Biaxial strain in the (010) plane and the mean nearest-neighbour distance of HfTiV2O8 (Cmm2)

Task: find the biaxial strain in the (010) plane at which HfTiV2O8 (Cmm2) has a mean nearest-neighbour distance of 1.896 Å (tolerance 0.001 Å). Method: PBEsol, in VASP. Only the settings -2, -1, 0, +1 and +2 % are available for calculation.

Starting at 0 %: 1.902 Å.

Result so far: too high. Known relation: stretching a crystal usually moves its atoms apart. Next setting accordingly: -1 %. Value: 1.896 Å.

This is close enough to the target, and the search ends here after two runs.